## Finding the share of As replaced by P at which AlAs (rock salt) reaches a target density

At which share of As replaced by P does the density of AlAs (rock salt) reach 4.64 g/cm³, within 0.08 g/cm³? I answer this with r2SCAN calculations in VASP 6.6.1. The settings I can compute are limited to 0, 25, 50, 75 and 100 %.

The first run, at 100 %, gives 3.00 g/cm³. My first run used the setting at one end of the range, and its result came out too low. That leaves only settings on one side, so I ran 75 % next, which gives 3.45 g/cm³.

A straight line through the last two runs reaches the target at about 9 %. The nearest available setting is 0 %, which gives 4.66 g/cm³. This result lies within the tolerance of the target, and I stop after three runs.